The pressure at which the minimum direct gap of Hf2TiO6 (P-3m1) reaches 4.557 eV, within 0.010 eV, is determined from calculations with PBE0 in the unnamed code. The crystal structures were relaxed beforehand with PBEsol. Runs can be carried out at 0, 5, 10, 15 and 20 GPa and at no other settings.

The first calculation, at 0 GPa, gives 4.394 eV.

A value that was too low was obtained at the extreme setting used first, so that only one side of the range was left to be searched. The calculation with 10 GPa gave 4.511 eV.

Assuming a linear dependence between the last two points, the target would be reached at about 13.9 GPa. At 15 GPa, the nearest setting available, 4.562 eV is obtained.

This result meets the target within the tolerance. The search was accordingly concluded, three runs having been made in all.